With r2SCAN in the unnamed code, 11 crystals of space group I-4 are calculated one at a time until a minimum direct gap within 0.100 eV of 1.043 eV is found. Earlier calculations give the following values of mean nearest-neighbour distance for the candidates.

| candidate | mean nearest-neighbour distance (Å) |
|---|---|
| ZrHfGe2O8 | 1.8318 |
| Zn4BeSe5 | 2.3479 |
| HfGe2SnO8 | 1.8293 |
| GaAg2BS4 | 2.1391 |
| NaAuRe2O8 | 1.8630 |
| BeCdSi2As4 | 2.3582 |
| Ca2SiGeN4 | 1.9348 |
| AlAg2BS4 | 2.1372 |
| Cu2GePbS4 | 2.3518 |
| InAg2BS4 | 2.1652 |
| LiIn2CuTe4 | 2.6686 |

The choice is guided by earlier results for crystals of space group I-4: in most of them, a larger mean nearest-neighbour distance is accompanied by a smaller minimum direct gap. The calculation of BeCdSi2As4, as first candidate, yields 1.540 eV. This is too high, so a crystal with a larger mean nearest-neighbour distance is taken next: LiIn2CuTe4, with 2.6686 Å. It gives 1.014 eV. The crystal sought has thus been found, and the search is complete.